Using VASP 6.6.1 at the PBEsol level, we calculate the formation energy of 8 crystals of four elements one at a time until a value of -0.25 eV/atom, within 0.06 eV/atom, is found.

The volume per atom of each candidate, known from earlier calculations, is listed below.

| candidate | volume per atom (Å³) |
|---|---|
| NaYAg5Ir5 (Cmm2) | 18.29 |
| CaTi2PbS6 (P4/mmm) | 20.64 |
| NbWSiC (R3m) | 13.40 |
| NaAg2BiTe4 (I-42m) | 35.19 |
| Al4GaSb3P2 (R3m) | 25.41 |
| Hf5NbC2N4 (P-3m1) | 11.42 |
| VWMoSi6 (Fmm2) | 13.09 |
| Li4TaNb3O12 (R3) | 10.51 |

Among crystals of four elements, previous calculations show that a larger volume per atom generally accompanies a higher formation energy. The selection is informed by this correlation.

The first candidate, VWMoSi6, gives a formation energy of -0.53 eV/atom.

The result is below the target, so NbWSiC, with a larger volume per atom of 13.40 Å³, is calculated next and gives -0.22 eV/atom.

The target is reproduced within the tolerance, and this crystal is accordingly selected.